Which biaxial strain in the (010) plane gives Y2GeSnO7 (Cm) a volume per atom of 15.28 Å³ within 0.02 Å³? Calculations with PBE in the unnamed plane-wave code answer this. Calculations are available only at -2.25, -1.5, -0.75 and 0 %.

The first run, at 0 %, gives 15.34 Å³. The value so far is too high. Since stretching a crystal usually gives it more volume, the next run uses -1.5 %, which gives 15.14 Å³.

The last two runs, joined by a straight line, point to about -0.45 %. At -0.75 %, the nearest setting available, the result is 15.24 Å³. Between the neighbouring settings -0.75 % and 0 %, the result crosses 15.28 Å³, but neither setting lands within the tolerance. The nearest result is 15.24 Å³, at -0.75 %. Interpolating linearly between the two gives about -0.45 % for the target.